Choosing among crystals of space group R3m by minimum direct gap

The task is to find, among 14 crystals of space group R3m, one with a minimum direct gap of 4.401 eV within 0.200 eV. Candidates are calculated one after another using G0W0@PBE in VASP. Before these calculations, all structures were relaxed using r2SCAN.

Each candidate is listed below together with its mean atomic mass, which is known in advance.

| candidate | mean atomic mass (u) |
|---|---|
| NaGeI3 | 95.3 |
| Cs2CdSeSO6 | 53.2 |
| YNbNi2Sn2 | 89.4 |
| YTaNi2Sn2 | 104.1 |
| Al2SbP | 51.7 |
| AgNO3 | 34.0 |
| NaNO3 | 17.0 |
| Si3Sn | 50.7 |
| HfSiC2 | 57.6 |
| YVNi2Sn2 | 82.4 |
| ScAlO3 | 24.0 |
| NaCSN | 20.3 |
| InAlSb2 | 96.3 |
| RbBrO3 | 42.7 |

For crystals of space group R3m, previous calculations suggest that as the mean atomic mass rises, the minimum direct gap tends to fall. We choose the next candidate on that basis.

The first candidate is YNbNi2Sn2, whose minimum direct gap comes out at 1.167 eV.

Since the value is too low, we try Al2SbP, whose mean atomic mass is lower at 51.7 u. The result is 1.235 eV.

The value lies below the target, and the next choice is therefore NaNO3, with a lower mean atomic mass of 17.0 u. Its result is 6.457 eV.

From a straight line through the two most recent results, we need a mean atomic mass of about 30.7 u. AgNO3, with 34.0 u, is the closest of the remaining candidates and gives 4.443 eV.

This crystal meets the requirement, so no further candidates need to be checked.